A maximum zone-centre phonon frequency without LO shift of 495 cm⁻¹, within 20 cm⁻¹, is the target. The 14 candidates are elemental crystals, and each is calculated individually with PBE in GPAW 26.7.0.

The table below lists the mean nearest-neighbour distance for each candidate. The values come from earlier calculations.

<table>
<tr><th>candidate</th><th>mean nearest-neighbour distance (Å)</th></tr>
<tr><td>Si (R-3)</td><td>2.369</td></tr>
<tr><td>Se (P3_121)</td><td>2.407</td></tr>
<tr><td>Ge (I4_1/amd)</td><td>2.692</td></tr>
<tr><td>Cd (P6/mmm)</td><td>2.996</td></tr>
<tr><td>S (P3_221)</td><td>2.081</td></tr>
<tr><td>Ir (hcp)</td><td>2.733</td></tr>
<tr><td>Bi (R-3m)</td><td>3.106</td></tr>
<tr><td>Co (P6_3/mmc)</td><td>2.487</td></tr>
<tr><td>Ru (hcp)</td><td>2.659</td></tr>
<tr><td>Mg (hcp)</td><td>3.159</td></tr>
<tr><td>Zn (P6/mmm)</td><td>2.620</td></tr>
<tr><td>In (P6/mmm)</td><td>3.101</td></tr>
<tr><td>Rb (hcp)</td><td>5.015</td></tr>
<tr><td>Ti (hcp)</td><td>2.876</td></tr>
</table>

Within elemental crystals, earlier results show a trend. Those whose mean nearest-neighbour distance is larger mostly have a maximum zone-centre phonon frequency without LO shift that is lower. This trend guides which candidate is taken next.

Ge is calculated first. The result is 163 cm⁻¹. A result that is too low calls for a smaller mean nearest-neighbour distance. The candidate S has 2.081 Å. It yields 486 cm⁻¹. This value is within the tolerance. The search thus ends after two runs with this crystal.